The search concerns SnSb (P6/mmm) and asks which pressure brings its mean nearest-neighbour distance to 3.00 Å, within 0.01 Å. The answer is obtained from PBEsol calculations in VASP 6.6.1. Calculations are available only at 0, 1.5, 3 and 6 GPa.

Initially, a run is made at 0 GPa. It returns 3.05 Å.

The value obtained so far is too high. Since pressure usually brings the atoms closer together, the next setting is 3 GPa, which gives 3.00 Å.

This lies within the tolerance, and no further runs are required.